The share of As replaced by P at which Al2SbAs (R3m) has a lattice parameter c of 7.33 Å (tolerance 0.01 Å) is determined from a series of PBE calculations with the unnamed code. Calculations are available only at 0, 33.3, 66.7 and 100 %.

An initial calculation at 66.7 % gives 7.25 Å. This is too low. The direction of the dependence is not yet known, so a second run is made at 0 %. It gives 7.33 Å. This meets the target within the tolerance. No further runs were made.